The task: find the pressure that gives CoRuSb2O6 (P4mm) a density of states near the Fermi level of 0.464 states/eV per atom, within 0.007 states/eV per atom. We use rev-vdW-DF2 in VASP. Only the settings 0, 1, 2 and 4 GPa are available for a run, and the search stays within them.

We start at 2 GPa and obtain 0.536 states/eV per atom. Too high, and with only one run we cannot yet choose a direction. At 1 GPa, the second run yields 0.549 states/eV per atom. Since the value moves away from the target, the search continues on the other side at 4 GPa and finds 0.462 states/eV per atom. That is close enough to the target of 0.464 states/eV per atom, and the search ends here.